We want the strain along [110] under uniaxial stress at which SiC (zinc blende) has a transverse strain of 0.13 %, give or take 0.03 %. The runs below use PBE+D3(BJ) in CP2K. The choice is limited to -2, -1, +1 and +2 %, so any answer has to be one of those.

I started at −2 %, which gives 0.28 %. At this point the result is too high. The physics helps here: a crystal that is stretched in one direction usually shrinks across it. So −1 % is the sensible next step, and it returns 0.14 %. That meets the target within the tolerance, and the search ends here.